### Setting the share of Sb replaced by Bi to hit a target lattice parameter c for Sb2Te3 (R-3m)

I looked for the share of Sb replaced by Bi at which Sb2Te3 (R-3m) has a lattice parameter c of 10.580 Å, within 0.007 Å. The runs used rVV10 in the unnamed code. Keep in mind that the settings are limited to 0, 25, 50, 75 and 100 %.

I started at 100 %. That gave 10.676 Å. The first run used a setting at one end of the range, and its value was too high. So only settings on one side are left. Next I tried 50 %. It gives 10.618 Å. A linear estimate from the last two runs puts the target near 17 %. I used 25 %, the closest setting available. The result was 10.585 Å. This lies within the tolerance of the target. The search took three runs.